To find the share of P replaced by As that brings the band gap of AlP (R-3m) to 0.275 eV within 0.030 eV, runs with LDA in CP2K 2026.2 are made at several settings. Runs could be performed at 0, 25, 50 and 75 % and at no other settings.

At 50 %, the first run yields 0.340 eV. Since the value is too high and a single run gives no direction, a second one follows at 0 %, yielding 0.606 eV. Going the other way to 75 % gives 0.192 eV, since the last step led away from the target. For the neighbouring settings 50 % and 75 %, the results fall on either side of 0.275 eV and both lie outside the tolerance. 50 % is the closer, with 0.340 eV. A straight line between the two results meets the target at about 61 %.

The runs described above are collected in the table below, in the order in which they were carried out.

| share replaced (%) | band gap (eV) |
|---|---|
| 50 | 0.340 |
| 0 | 0.606 |
| 75 | 0.192 |